We want to know at what pressure the minimum direct gap of Sr2ZrTiO6 (I4/m) comes to 2.69 eV, give or take 0.01 eV. To find out, we run PBE in CP2K 2026.2. The settings we are able to run are 0, 2, 4, 6 and 8 GPa, and no others.

The first run, at 4 GPa, gives 2.73 eV. That is too high. One run does not tell us which way to go, so we make a second run at 6 GPa, which gives 2.77 eV. A linear estimate from the last two runs points to about 2.0 GPa. We take 2 GPa, the closest available setting, and get 2.69 eV. The result lies within the tolerance, which completes the search.